**The maximum zone-centre phonon frequency without LO shift of crystals that contain tellurium and a search for a target value**

Which of 12 crystals that contain tellurium has a maximum zone-centre phonon frequency without LO shift of 163 cm⁻¹, within 8 cm⁻¹? Calculations in the chgnet package with CHGNet 0.3.0 answer this, one candidate after another. We already have the volume per atom of each candidate from earlier calculations. The values are as follows.

| candidate | structure | volume per atom (Å³) |
|---|---|---|
| ZnCdTe2 | P-4m2 | 32.79 |
| Cd2TeSe | R3m | 32.85 |
| PbTe | rock salt | 35.52 |
| GeTe | R3m | 27.15 |
| ZnTe | zinc blende | 29.67 |
| Ge2TeS | P4/mmm | 23.98 |
| Bi2TeO2 | I4/mmm | 20.97 |
| Hg2TeSe | R3m | 33.71 |
| Eu2TeS | P4/mmm | 30.89 |
| Zn2TeSe | R3m | 26.60 |
| MgZn5Te3Se3 | P3m1 | 27.17 |
| CoNiTe2 | P-3m1 | 18.08 |

Among crystals that contain tellurium, a larger volume per atom mostly goes with a lower maximum zone-centre phonon frequency without LO shift. Earlier results show this. We use it to choose the next candidate. First, PbTe is calculated. Its maximum zone-centre phonon frequency without LO shift is 27 cm⁻¹. The value is too low. We therefore choose a crystal with a smaller volume per atom. That crystal is MgZn5Te3Se3, with 27.17 Å³. It gives 249 cm⁻¹. The last two results define a straight line. That line reaches the target at a volume per atom of about 30.40 Å³. Of the candidates left, Eu2TeS is nearest (30.89 Å³). It yields 147 cm⁻¹. Drawing a straight line through the two latest results gives a volume per atom of about 30.31 Å³. The nearest candidate left is ZnTe, with a volume per atom of 29.67 Å³. Its result is 156 cm⁻¹. This crystal meets the target within the tolerance. No further candidates are needed.